We search for the pressure that brings the density of NbW (Cmmm) to 14.517 g/cm³ ± 0.030 g/cm³, using SCAN in VASP. Calculations are available only at 0, 3, 6, 9 and 12 GPa.

A first calculation at 3 GPa returns 14.078 g/cm³. Because pressure raises the density, a value that is too low points to 9 GPa as the next setting. That run gives 14.383 g/cm³. A straight line through the two latest results crosses the target at roughly 11.6 GPa. With 12 GPa as the nearest available setting, the run gives 14.528 g/cm³. This meets the target within the tolerance, which ends the search.

Table of all runs in chronological order:

<table>
<tr><th>pressure (GPa)</th><th>density (g/cm³)</th></tr>
<tr><td>3</td><td>14.078</td></tr>
<tr><td>9</td><td>14.383</td></tr>
<tr><td>12</td><td>14.528</td></tr>
</table>